Picking a crystal by its mean nearest-neighbour distance: a look at crystals of space group P3m1 that contain tin

Which of 10 crystals of space group P3m1 that contain tin has a mean nearest-neighbour distance of 2.431 Å, within 0.030 Å? To find out, we calculate the mean nearest-neighbour distance with PET-MAD-S 1.6 in UPET, one candidate at a time. The mean atomic mass of every candidate is already known:

```
candidate,mean atomic mass (u)
Si11Sn,35.64
MgSnPbSe3,97.85
SnPb5TeSe5,139.76
AgPdSnSb,113.69
TaSiSnC,84.94
Si4SnPbC4,48.63
SiGe4Sn,72.89
SiSn7,107.38
GeSn4C3,72.94
Ge8Sn4Te8SeS3,93.83
```

For crystals of space group P3m1 that contain tin, earlier results show that mean atomic mass and mean nearest-neighbour distance tend to rise together: a higher mean atomic mass mostly means a larger mean nearest-neighbour distance. We use this to pick the next candidate. The search begins with Si4SnPbC4, giving 2.002 Å. Since the value falls short, we look for a higher mean atomic mass and choose TaSiSnC, with 84.94 u. Its result is 2.174 Å. Drawing a straight line through the last two points suggests a mean atomic mass of roughly 139.19 u. The nearest remaining candidate is SnPb5TeSe5 (139.76 u), which gives 3.097 Å. A linear estimate from the last two results points to a mean atomic mass near 100.20 u. Of those still untested, MgSnPbSe3 is closest at 97.85 u, and it comes out at 2.907 Å. The result is above the target, so we turn to a crystal with a lower mean atomic mass, namely Ge8Sn4Te8SeS3 (93.83 u), which gives 2.789 Å. So the search closes without a find. To reach the target of 2.431 Å, the guiding rule and the numbers gathered so far call for a mean atomic mass between 84.94 u and 93.83 u. None of the candidates left to try sits there, and the nearest value we saw was 2.174 Å, for TaSiSnC.